Tuning the volume per atom of LaSn3 (Cu3Au type) by share of Sn replaced by Pb

Calculations with PBE in VASP 6.6.1 are used to find the share of Sn replaced by Pb at which LaSn3 (Cu3Au type) attains a volume per atom of 27.912 Å³, to within 0.100 Å³. Runs can be carried out at 0, 33.3, 66.7 and 100 %, and at no other setting.

The opening run is made at 33.3 % and gives 28.930 Å³.
The value is above the target, but one result cannot show how the setting should change. A second run at 66.7 % gives 29.907 Å³.
Because the previous step led away from the target, the setting is changed to 0 %, on the opposite side. The result is 27.900 Å³.
The target of 27.912 Å³ is thereby met within the tolerance, and the search ends after three runs.
An interpolation between the runs gives about 0.4 % for a value of precisely 27.912 Å³.